We look among 12 crystals of space group C2/m for one with a mean nearest-neighbour distance of 2.2096 Å, within 0.0400 Å. The mean nearest-neighbour distance is calculated for one candidate at a time, with HSE06 in the unnamed code.

Below, each candidate appears with its known mean atomic mass.

| candidate | mean atomic mass (u) |
|---|---|
| SnPb3Te4 | 156 |
| TaIr5 | 190 |
| AlGa2Cu3S6 | 46 |
| GeSn2Te4 | 117 |
| Sc2Se3 | 65 |
| GdGaO3 | 55 |
| In2Se3 | 93 |
| Sc3Ga4InO12 | 36 |
| SnPb3Se4 | 132 |
| Ba2LaNbO6 | 60 |
| MgC2 | 16 |
| Zn2SeS | 60 |

The choice follows a trend from earlier results for crystals of space group C2/m: where the mean atomic mass is higher, the mean nearest-neighbour distance is mostly larger.

The search begins with Zn2SeS, which gives 2.5337 Å. Since the value is too high, we try MgC2. Its mean atomic mass of 16 u is lower. The result is 1.5656 Å. By a straight line through the last two points, the target lies near a mean atomic mass of 45 u. We take AlGa2Cu3S6, with 46 u, and obtain 2.2218 Å. It meets the target within the tolerance. The search ends after three runs.